### Finding the pressure at which Si2Ge2Sn (R3m) reaches a given volume per atom

Calculations with PBEsol in VASP are used to find the pressure that brings the volume per atom of Si2Ge2Sn (R3m) to 22.89 Å³, within 0.06 Å³. Calculations are available only at the following settings: 0, 1, 2 and 4 GPa.

At 0 GPa, the first run yields 24.09 Å³. It is known that pressure lowers the volume per atom. As the value is too high, the search moves to 1 GPa and obtains 23.75 Å³. A straight line through the two latest runs gives about 3.5 GPa. Rounded to the nearest setting, 4 GPa, the run yields 22.85 Å³. This is within the tolerance, which ends the search after three runs.